Selecting from crystals that contain indium by effective electron mass

There are 13 crystals that contain indium to choose from. The aim is an effective electron mass of 0.12 mₑ, within 0.02 mₑ. Candidates are calculated one after the other with PBE in SIESTA. The structures used here come from an earlier relaxation with PBEsol.

The minimum direct gap of each candidate is known from earlier calculations. The values are listed below.

| candidate | minimum direct gap (eV) |
|---|---|
| In2BN3 (Cmc2_1) | 1.421 |
| AlGaIn2As4 (Pmm2) | 0.446 |
| YAlInN3 (C2/m) | 1.834 |
| AlGaInP3 (P3m1) | 1.245 |
| AlInAs2 (F-43m) | 0.812 |
| ScZnInO4 (R3m) | 1.971 |
| Sc3InO6 (R-3) | 4.056 |
| Sc3InN4 (C2/m) | 1.440 |
| ScInO3 (R32) | 3.148 |
| ZnIn2Se4 (Aem2) | 1.055 |
| Mg2Al3InO8 (R-3m) | 3.700 |
| Mg3GaInO6 (R3m) | 2.321 |
| Sc2Al2InN5 (R3m) | 1.719 |

The choice is guided by a trend. For crystals that contain indium, those with a larger minimum direct gap mostly show a larger effective electron mass.

The search starts with AlInAs2, which gives 0.06 mₑ. Too low. We move to a larger minimum direct gap and select AlGaInP3, with 1.245 eV. There the value is 0.14 mₑ. The search is complete after two runs. This is the crystal sought.